**Search for the share of Co replaced by Ru that gives Co5Mo3 (R32) the wanted density**

The aim is to find the share of Co replaced by Ru at which Co5Mo3 (R32) has a density of 10.098 g/cm³ (within 0.070 g/cm³), using PBEsol calculations carried out with VASP. Runs are restricted to 0, 20, 60, 80 and 100 %.

The first run, at 80 %, gives 11.159 g/cm³. This is above the target, and since a single run does not show which direction to take, a second run follows at 60 %, giving 11.004 g/cm³.

Still short of the target, the search continues further on at 20 %, where the result is 10.360 g/cm³. A straight line through the last two runs reaches the target at about 4 %. The nearest available setting is 0 %, which gives 10.061 g/cm³. With this value inside the tolerance, the search is complete.